ScNi (CsCl type): adjusting biaxial strain in the (001) plane to reach a set maximum zone-centre phonon frequency without LO shift

The question was at which biaxial strain in the (001) plane the maximum zone-centre phonon frequency without LO shift of ScNi (CsCl type) reaches 211 cm⁻¹, within 1 cm⁻¹. We answered it with r2SCAN calculations in VASP. The possible settings were -3, -1.5, 0, +1.5 and +3 %, and runs were restricted to these.

The first run, at 0 %, gave 202 cm⁻¹. The value fell short of the target. To find the direction, we added a run at +1.5 % and obtained 197 cm⁻¹. Following a straight line through the last two points, the target should be reached near -2.7 %. We used -3 %, the nearest available setting, and obtained 213 cm⁻¹. The target lay between the results at -3 % and 0 %, so the next run was at -1.5 %, between the two. It gave 208 cm⁻¹. We found no setting that hit 211 cm⁻¹ within the tolerance. The neighbouring settings -3 % and -1.5 % fell on either side of it, and the closer result came from -3 %, at 213 cm⁻¹. A straight line through both results crossed the target near -2.4 %.